# Finding a target volume per atom for BiFeO3 (R3c) by varying the pressure

We want to find the pressure at which BiFeO3 (R3c) has a volume per atom of 12.177 Å³, allowing 0.030 Å³ either way. Each run is a calculation with PBEsol+U in SIESTA 5.4.2. Runs are available at 0, 1.5, 3, 4.5 and 6 GPa and at no other settings.

The first run, at 0 GPa, gives 12.326 Å³.

It helps to recall that pressure lowers the volume per atom. With the value too high, this points us toward 1.5 GPa, which gives 12.178 Å³.

This result is close enough to the target, so the search stops after two runs.